**Search over biaxial strain in the (001) plane for the Fermi velocity of ZrVSiGe (Pmm2)**

This search looks for the biaxial strain in the (001) plane that gives ZrVSiGe (Pmm2) a Fermi velocity of 3.12 ×10⁵ m/s, with a tolerance of 0.01 ×10⁵ m/s. All runs use vdW-DF-cx in SIESTA. Runs are available only at -2.4, -1.2, 0, +1.2 and +2.4 %.

A first calculation at 0 % yields 3.10 ×10⁵ m/s. Too low, but the direction is not yet known, so the next run is at −1.2 %. It gives 3.03 ×10⁵ m/s. Because the last change moved away from the target, the next run goes to +1.2 % and yields 3.12 ×10⁵ m/s. This meets the target of 3.12 ×10⁵ m/s within the tolerance, and the search stops after three runs.